I searched 11 crystals of space group P3m1 for a Fermi velocity of 6.2 ×10⁵ m/s, allowing 0.1 ×10⁵ m/s. The calculations were made with PBE in GPAW 26.7.0, one candidate after another. Below is the mean atomic mass of every candidate, which did not need to be calculated:

```
candidate  mean atomic mass (u)
VMoC                      52.97
AlCo2Cu                   52.10
CoPd                      82.68
CoCuSe2                   70.11
NiPdBiSb                 123.96
TaWCN                     97.70
PdPtAsI                  125.83
TaSiC2                    58.26
Ag2AuSn                  132.85
TiGeSnC                   62.80
TaGeSnC                   96.08
```

In earlier results for crystals of space group P3m1, the mean atomic masses and Fermi velocities mostly rise together, a higher mean atomic mass going with a higher Fermi velocity. I used this when choosing among the candidates.

1. The first calculation, for CoCuSe2, gave 3.4 ×10⁵ m/s.
2. This value is too low. A higher mean atomic mass was called for, so I chose TaGeSnC, at 96.08 u, which gave 4.3 ×10⁵ m/s.
3. Since this falls short of the target, I turned to a crystal with a higher mean atomic mass, namely NiPdBiSb (123.96 u), and obtained 6.2 ×10⁵ m/s.

The search can stop here, as this crystal matches the target value, 6.2 ×10⁵ m/s.